### Share of Al replaced by Ga as a handle on the maximum zone-centre vibration frequency of AlInAsP (R3m)

Let's find, for AlInAsP (R3m), the share of Al replaced by Ga at which the maximum zone-centre vibration frequency is 357.86 cm⁻¹, allowing 3.00 cm⁻¹ either way. The calculations are done with PET-OMAD-S in UPET. The runs available to us cover 0, 33.3, 66.7 and 100 %, and nothing in between.

The first run, at 0 %, gives 377.15 cm⁻¹. Look at where we started: an end of the range, and the value was already too high. Only one direction is left, so we go to 33.3 %, which gives 368.95 cm⁻¹. Drawing a straight line through these two points, the target falls at roughly 78 %. We go to 66.7 %, the closest setting we can use, and get 356.87 cm⁻¹. That is within the tolerance, so we stop.

To keep track, the table below lists every run in the order we made them.

```json
[
  {"share replaced (%)": 0, "max. vibration at Γ (cm⁻¹)": 377.15},
  {"share replaced (%)": 33.3, "max. vibration at Γ (cm⁻¹)": 368.95},
  {"share replaced (%)": 66.7, "max. vibration at Γ (cm⁻¹)": 356.87}
]
```